Goal: a band gap of 1.156 eV (within 0.010 eV) for ZnSe (zinc blende), reached by changing the strain along [110] under uniaxial stress. Calculations were done with PBEsol in Quantum ESPRESSO. Only the settings 0, +1.5, +3 and +4.5 % were available for the runs.

The search began at 0 %. The result was 1.243 eV. After the first run at the end of the range gave too high a value, the only settings left were on one side of it. We ran +1.5 % next. The result was 1.179 eV.

The change was in the right direction and not large enough, so the next run went further, to +3 %, giving 1.117 eV. Results for +1.5 % and +3 %, two neighbouring settings, enclosed the target of 1.156 eV. Both lay outside the tolerance, so the search stopped without a match. Of the two, +1.5 % was closer with 1.179 eV, and a linear estimate put the target at about +2.1 %.